## On the pressure required for a chosen volume per atom in IrSn2 (fluorite)

For IrSn2 (fluorite), the volume per atom is to be brought to 22.03 Å³, within 0.04 Å³, by varying the pressure. Calculations with optB88-vdW in VASP 6.6.1 supply the values. The accessible settings are limited to 0, 1, 2 and 4 GPa.

Run one is made at 0 GPa and gives 22.30 Å³. The current result is too high, and pressure lowers the volume per atom. This points to 1 GPa as the next setting. The run there gives 22.11 Å³. The value moved toward the target without reaching it, so the search continues to 2 GPa. There the result is 21.92 Å³. No available setting reaches the target of 22.03 Å³ within the tolerance. It lies between the results for the neighbouring settings 1 GPa and 2 GPa. The closer of these is 1 GPa, which gives 22.11 Å³. By linear interpolation, the target would be reached at about 1.4 GPa.

The following table summarises each run in turn, from first to last.

\begin{tabular}{lr}
\hline
pressure (GPa) & volume per atom (Å³) \\
\hline
0 & 22.30 \\
1 & 22.11 \\
2 & 21.92 \\
\hline
\end{tabular}